Searching over the share of P replaced by As for a target maximum zone-centre vibration frequency in AlP (zinc blende)

We look for the share of P replaced by As that brings the maximum zone-centre vibration frequency of AlP (zinc blende) to 403.9 cm⁻¹, with a tolerance of 3.0 cm⁻¹, using LDA calculations in CP2K 2026.2. Calculations can only be run at the following settings: 0, 25, 50, 75 and 100 %.

A first run at 100 % yields 393.4 cm⁻¹. At the extreme setting the value is too low. With no setting further out to try, the search has to continue on the opposite side, and 75 % is the next candidate. Its result is 403.2 cm⁻¹. This is within the tolerance, so the search stops here.